### How the mean nearest-neighbour distance of MoN (WC type) depends on biaxial strain in the (10-10) plane: status of the search

I am looking for the biaxial strain in the (10-10) plane at which the mean nearest-neighbour distance of MoN (WC type) comes to 2.1731 Å (within 0.0020 Å), using PBE in VASP 6.6.1. Runs are possible only at -3, -2, -1 and 0 %, so the answer has to come from these settings.

At 0 % I get 2.1877 Å.

The value so far was too high. Since stretching a crystal usually moves its atoms apart, I moved to -1 %, on the side this points to, and obtained 2.1721 Å.

This meets the target within the tolerance, so I concluded the search after two runs.

An interpolation between the runs places the setting for exactly 2.1731 Å near -0.94 %.